We are given 12 films that contain nitrogen and wish to find one whose ionisation energy lies within 0.1 eV of 4.6 eV. The ionisation energy is computed for a single candidate at a time, with PBEsol in Quantum ESPRESSO.

The following table lists the band gap of the candidates, as found in earlier calculations.

| candidate | crystal structure | film | band gap (eV) |
|---|---|---|---|
| Ti2N2O(010) | Cmc2_1 | 6.0 Å | 2.173 |
| YSc4N5(110) | I4/mmm | 4.6 Å | 0.209 |
| ScIn3N4(10-10) | – | 12 Å, Sc at the surface | 0.709 |
| AlGa2B3N6(010) | Cm | 4.3 Å | 0.606 |
| SiGeN2O(010) | Cc | 8.5 Å | 2.369 |
| YScAl2N4(11-20) | R-3m | 6.2 Å | 1.415 |
| AlNO4(100) | P2_1 | 7.8 Å | 2.244 |
| SrSiN2(010) | P2_1/c | 3.6 Å | 1.535 |
| Y2Si3N4O3(100) | P-42_1m | 11.4 Å | 1.645 |
| Sr3CrN3(0001) | P6_3/m | 5.2 Å | 0.442 |
| Mg3BN3(110) | P4/mmm | 4.4 Å | 0.976 |
| Sc3AlInN5(110) | I4mm | 4.5 Å | 0.705 |

Earlier results for films that contain nitrogen show that those with a larger band gap mostly have a higher ionisation energy. We use this to guide the choice.

For the first candidate, Mg3BN3(110), we obtain an ionisation energy of 4.2 eV.

The target has not been reached, and so the next choice is YScAl2N4(11-20), with a larger band gap (1.415 eV). This gives 3.6 eV.

This result for YScAl2N4(11-20) runs against the rule of thumb, showing that other things besides the band gap matter. The search continues. Since the value is too low, we choose Y2Si3N4O3(100), with a larger band gap of 1.645 eV, and obtain 4.6 eV.

With this result we have found the crystal sought, and the search ends.